Exercise: at which pressure does the Grüneisen parameter of ScS (rock salt) reach 1.76, within 0.01? We answer this with calculations using PBEsol in Quantum ESPRESSO. A calculation is possible at 0, 2.5, 5 and 7.5 GPa, but at no other setting.

We start at 0 GPa. The result is 1.83. The first run used a setting at one end of the range, and its value is too high. Only settings on one side remain. The next run uses 5 GPa. It gives 1.71. The last two runs define a straight line. On it, the target lies at roughly 2.9 GPa. The closest setting we can use is 2.5 GPa, which gives 1.77. That is within the tolerance, and no further run is needed.